At which strain along [001] under uniaxial stress does the volume per atom of SiGe2SnO8 (Immm) come to 10.108 Å³, within 0.020 Å³? We answer this with PBEsol calculations in VASP 6.6.1. The search is limited to the settings 0, +1.5, +3 and +4.5 %.

First run: at 0 %, the value is 9.741 Å³.

The value so far is too low. We know that stretching a crystal usually gives it more volume. The next setting is therefore +1.5 %. It gives 9.861 Å³.

From the last two runs, a straight line gives about +4.6 %. We take +4.5 %, the nearest setting. It returns 10.114 Å³.

That lies within the tolerance. The search took three runs.